## Biaxial strain in the (010) plane and the density of Si2GeO6 (C2)

Calculations with MACE-MPA-0 in MACE 0.3.16 show at which biaxial strain in the (010) plane the density of Si2GeO6 (C2) comes to 3.134 g/cm³, within 0.008 g/cm³. We can compute results at -1.6, -0.8, 0, +0.8 and +1.6 %, and at no other setting.

We start at 0 %. The result is 3.049 g/cm³.

The current result is too low. Because stretching a crystal usually lowers its density, the search turned to -1.6 %, which gave 3.129 g/cm³.

This is within the tolerance, and the search ends.